This entry records a search over share of Te replaced by S for CdTe (zinc blende). The target is a volume per atom of 27.152 Å³, within 0.500 Å³, and each run is a PBE calculation in VASP 6.6.1. The available runs cover 0, 25, 50, 75 and 100 % and nothing in between.

At 0 % the result is 36.252 Å³. My first run used a setting at one end of the available range, and the value came out too high. That left only the settings on one side. I ran 50 % next, and it gave 30.889 Å³.

A straight line through the last two runs reaches the target at about 85 %. The nearest setting available is 75 %, which gives 28.429 Å³. The value moved toward the target but not enough, so I try 100 %, further along. It gives 26.098 Å³. This search has no successful setting. Between the neighbouring settings 75 % and 100 % the result passes the target of 27.152 Å³, but neither run lands within the tolerance. I record 100 %, at 26.098 Å³, as the closest. A straight line between the two results crosses the target at about 89 %.